Screening crystals of space group Pnma by minimum direct gap

We search 8 crystals of space group Pnma for one with a minimum direct gap of 2.45 eV, within 0.07 eV. Each candidate is calculated in turn with PBEsol in GPAW 26.7.0.

The mean nearest-neighbour distance of each candidate is known from previous calculations and is given in the table.

| candidate | mean nearest-neighbour distance (Å) |
|---|---|
| PbBr2 | 2.971 |
| TlPbBr3 | 3.063 |
| LaLuO3 | 2.229 |
| PbF2 | 2.415 |
| TlPbCl3 | 2.920 |
| PbI2 | 3.150 |
| MgTiO3 | 1.970 |
| PbCl2 | 2.844 |

Earlier work on crystals of space group Pnma shows that their minimum direct gaps mostly fall as their mean nearest-neighbour distances grow, so the mean nearest-neighbour distance of a candidate is a fair guide to its minimum direct gap. For PbBr2, the first candidate, the minimum direct gap is 3.15 eV. This is too high, so we go to a crystal with a larger mean nearest-neighbour distance: PbI2, whose mean nearest-neighbour distance is 3.150 Å. It gives 2.36 eV. A linear estimate from the last two results places the target near a mean nearest-neighbour distance of 3.130 Å. The closest remaining candidate is TlPbBr3, with 3.063 Å. It gives 2.47 eV. This crystal is the one we were looking for.